Our aim is to find the biaxial strain in the (110) plane at which ZrHfO4 (P-4m2) has a strain normal to the plane of 0.646 %, within 0.060 %. To this end we carry out a series of PET-OMAD-S calculations in UPET. We should keep in mind that runs are possible only at -1.6, -0.8, +0.8 and +1.6 %.

Starting at +1.6 %, we obtain -0.670 %. To correct a value that is too low, we use the fact that a crystal that is stretched in a plane usually gets thinner across it. It points to +0.8 % as the next setting, for which we find -0.329 %. Fitting a straight line to the last two points, we expect the target at about -1.49 %, so the next run is at -1.6 %, the nearest available setting. It yields 0.621 %. Since this is within the tolerance of the target, the search ends at this point.